Screening films that contain titanium for a specified electron affinity

Among 8 films that contain titanium, we seek an electron affinity of 6.3 eV, within 0.1 eV. Each trial is one PBE calculation in CP2K. Before these calculations, the crystal structures were relaxed with r2SCAN.

Below, band gap for each candidate, taken from earlier calculations.

| candidate | crystal structure | film | band gap (eV) |
|---|---|---|---|
| MgTiO3(001) | C2/m | 12.7 Å | 2.89 |
| Zr2HfTiO8(010) | Cmmm | 10.3 Å | 1.55 |
| ZrTiO4(100) | Pmma | 9.7 Å | 2.22 |
| TiGeO4(010) | Cmmm | 13.0 Å | 1.32 |
| K2TiF6(10-10) | P-3m1 | 19.8 Å | 4.92 |
| Li2TiF6(001) | P4_2/mnm | 18.1 Å | 4.57 |
| TiSiO4(100) | C2/m | 4.4 Å | 1.60 |
| MgTi2O5(001) | Cmcm | 5.0 Å | 2.73 |

For films that contain titanium, earlier results show that those with a larger band gap mostly have a smaller electron affinity, so the choice follows band gap. Candidate 1 is ZrTiO4(100), which gives 4.3 eV. To bring the value up, we choose a smaller band gap. TiGeO4(010) has 1.32 eV and gives 6.3 eV. The search ends here: this crystal is the one sought, after two runs.